Goal: find the pressure at which ScAlP2 (P3m1) has a density of 2.495 g/cm³, within 0.006 g/cm³. We use PBE calculations in Quantum ESPRESSO 7.5. Values are available at 0, 1, 2 and 4 GPa. Other settings have no entries.

Run 1 is at 0 GPa. The result is 2.366 g/cm³. So far the result is too low. We know that pressure raises the density. This points to 2 GPa, which gives 2.431 g/cm³. By a straight line through the last two points, the target lies at about 4.0 GPa. Nearest setting: 4 GPa. Result: 2.493 g/cm³. This is close enough to 2.495 g/cm³. The search is complete.